Which of 11 crystals of space group Imm2 has a density of states near the Fermi level of 0.111 states/eV per atom, within 0.020 states/eV per atom? To answer this, PBEsol calculations are run in Quantum ESPRESSO on one candidate after another.

The volume per atom of each candidate, known from earlier calculations, is listed in the table below.

| candidate | volume per atom (Å³) |
|---|---|
| V3Co2RuSi3 | 13.8 |
| Nb2RuWN3 | 11.1 |
| HfTiNbN3 | 10.5 |
| ZrTiNbN3 | 10.6 |
| TaNbCrN3 | 9.9 |
| GaIn4Bi2P3 | 28.8 |
| Ba2Si3Ge | 25.3 |
| ScHfW2Mo2 | 17.7 |
| TiTaN2 | 10.1 |
| TaNbAsP | 16.3 |
| Si3GeSn2 | 24.9 |

Earlier results for crystals of space group Imm2 indicate that a larger volume per atom mostly goes together with a lower density of states near the Fermi level. The choice of candidates was based on this.

Starting with Nb2RuWN3, the calculated density of states near the Fermi level is 0.645 states/eV per atom. With the result too high, GaIn4Bi2P3 is chosen next for its larger volume per atom of 28.8 Å³. It gives 0.100 states/eV per atom. The result agrees with the target of 0.111 states/eV per atom within the tolerance, and the search among the crystals ends here.